### Target volume per atom among crystals of space group P-6m2

Target: a volume per atom of 22.653 Å³ within 0.300 Å³, among 9 crystals of space group P-6m2. Each candidate is calculated in turn with rev-vdW-DF2 in VASP 6.6.1. The candidates, with their known mean atomic mass:

```
candidate,mean atomic mass (u)
Ti2SeSO,44.55
NbMoTe2Se2,100.33
VMo3Te8,113.30
CuPd2Sn,98.77
Pd2NCl,65.57
ZrReTe2S2,99.46
NbW3Te8,138.77
MoTeS,85.20
NbFeTe2S2,78.01
```

Earlier results for crystals of space group P-6m2 show that a higher mean atomic mass mostly goes with a larger volume per atom. This guides the choice among the candidates. First candidate: CuPd2Sn, giving 18.130 Å³. This is too low, so a crystal with a higher mean atomic mass comes next: VMo3Te8, with 113.30 u. It gives 25.253 Å³. A straight line through the last two points calls for a mean atomic mass of about 108.00 u. NbMoTe2Se2, whose mean atomic mass is 100.33 u, comes nearest and gives 23.346 Å³. The last two results, joined by a straight line, reach the target at a mean atomic mass of about 95.62 u. Of the remaining crystals, ZrReTe2S2 with 99.46 u is closest. It gives 22.657 Å³. The value falls inside the tolerance, so the search stops with this crystal.